Starting from 10 crystals of two elements, candidates were calculated one by one with WC in FLEUR to find one with a band gap of 0.334 eV, within 0.040 eV. Before these calculations, all structures were relaxed with r2SCAN.

The table below gives the known mean atomic mass of each candidate.

| candidate | mean atomic mass (u) |
|---|---|
| MgTe (NiAs type) | 76.0 |
| OsAs2 (Pnnm) | 113.4 |
| Pd2Pt7 (P-31m) | 175.4 |
| TiO2 (Pbcn) | 26.6 |
| CdS (wurtzite) | 72.2 |
| TaPt (Pmma) | 188.0 |
| InP (zinc blende) | 72.9 |
| Sn3As4 (P-43m) | 93.7 |
| AgW (Pmma) | 145.9 |
| Al5Ni (C2/m) | 32.3 |

Among crystals of two elements, a higher mean atomic mass mostly went with a smaller band gap in earlier results, and the search made use of this. The first calculation, for CdS, gave a band gap of 1.006 eV. Being too high, this pointed to a crystal with a higher mean atomic mass. The choice was Sn3As4, with 93.7 u, and it gave 0.359 eV. This was the crystal that had been looked for, and the search ended after two runs.